Finding the strain along [0001] under uniaxial stress for a target uniaxial stress in LaLuCO (R3m)

The question is at which strain along [0001] under uniaxial stress the uniaxial stress of LaLuCO (R3m) reaches 4.4 GPa, within 0.5 GPa. Calculations with PBEsol in GPAW answer it. The available settings are limited to -3, -1.5, +1.5 and +3 %.

A first calculation at −1.5 % yields −2.4 GPa.
The last value was too low. It is known that more stretching needs more tensile stress. We therefore try +1.5 %. With this setting the result is 2.3 GPa.
A straight line through the last two runs reaches the target at about +2.8 %. The nearest available setting is +3 %. It gives 4.6 GPa.
The result falls inside the tolerance. The search is complete.

Here is the complete list of runs described above. They appear in the order in which they were carried out.

```
strain (%)  uniaxial stress (GPa)
−1.5                         −2.4
1.5                           2.3
3                             4.6
```